Task: find the share of Ga replaced by Al that brings the lattice parameter a of Ga3In2SbAs4 (Cm) to 14.120 Å (tolerance 0.003 Å). Method: PBE, program: CP2K. Runs can be carried out at 0, 33.3, 66.7 and 100 % and at no other setting.

Starting at 66.7 % gives 14.094 Å. The value lies below the target. With only one run, the direction is unknown, so 0 % is tried next. It yields 14.131 Å.

From the last two runs, a straight line puts the target near 20 %. Taking the closest setting, 33.3 %, gives 14.118 Å. The result lies within the tolerance, and the search stops here, after three runs.